At which share of Zn replaced by Mg does the lattice parameter c of ZnO (wurtzite) reach 5.2604 Å, within 0.0020 Å? This is answered with PBE calculations in VASP 6.6.1. The available settings are 0, 5.56, 12.5 and 25 %. Runs at other values are not possible.

We start at 0 % and obtain 5.3058 Å. Next run: 5.56 %, which gives 5.2983 Å. It was chosen because the first run used a setting at one end of the range and gave too high a value, so all remaining candidates lie on one side. That moved toward the target without reaching it. Going further, to 12.5 %, gives 5.2899 Å.

The value came closer but is still short of the target, so we continue to 25 % and get 5.2600 Å. This is within the tolerance, so the search stops here. An interpolation of the runs gives about 24.83 % for exactly 5.2604 Å.